### Screening of crystals of space group Cmmm for a chosen shear modulus

Using the unnamed code with PBE, shear modulus is calculated candidate by candidate to find which of 14 crystals of space group Cmmm reaches 127 GPa within 4 GPa. From earlier calculations, the volume per atom of every candidate is already known and is given in the following table.

| candidate | volume per atom (Å³) |
|---|---|
| TiWO4 | 11.04 |
| TaSeO | 16.79 |
| CrW2O9 | 14.54 |
| Ba2SrZr2SnO9 | 14.70 |
| Li7Pb2 | 18.72 |
| HfSiO4 | 10.42 |
| SrCaZr2O6 | 13.84 |
| NbW | 16.95 |
| WMoO4 | 11.19 |
| NbWO4 | 11.62 |
| WMo2O9 | 15.24 |
| Li7Ge2 | 15.15 |
| TaRuO4 | 11.51 |
| HfNbO4 | 12.48 |

The choice of candidates relies on a trend from earlier results for crystals of space group Cmmm: a larger volume per atom mostly goes with a lower shear modulus.

Starting with Li7Ge2 yields 27 GPa. Next is HfSiO4, whose volume per atom of 10.42 Å³ is smaller. Its result is 129 GPa. Since this agrees with the target of 127 GPa, the search ends with this crystal.